## Search over share of Te replaced by S for a given lattice parameter c of ZnTe (wurtzite)

For ZnTe (wurtzite), we look for the share of Te replaced by S at which the lattice parameter c equals 6.354 Å within a tolerance of 0.040 Å. The answer is found by running PBEsol calculations in VASP at several settings. Because runs are possible only at 0, 16.7, 66.7, 83.3 and 100 %, any setting outside this list lies beyond what the data set can address.

At 100 %, the starting point, the calculation yields 6.211 Å.

The search began at one end of the settings, where the result turned out too low. Only one direction was left open after that, and the following run, at 83.3 %, gave 6.344 Å. The result falls within the tolerance around the target 6.354 Å, which ended the search after two runs.